The question is at which strain along [111] under uniaxial stress the uniaxial stress of BeS (zinc blende) reaches -4.3 GPa, within 0.6 GPa, and PBE calculations in GPAW are used to find it. Runs are only possible at -3, -1.5, +1.5 and +3 %, so the answer has to come from one of those settings.

Starting at -1.5 %, the calculation yields -2.9 GPa. Because more stretching needs more tensile stress, a result that is too high points toward -3 %. Running that setting gives -5.9 GPa. Since -3 % and -1.5 % are neighbours and their results fall on either side of -4.3 GPa, there is no setting left between them to try. Neither is within the tolerance, so the best we can report is -1.5 % with -2.9 GPa, along with a linear estimate of about -2.2 % for where the target would be reached.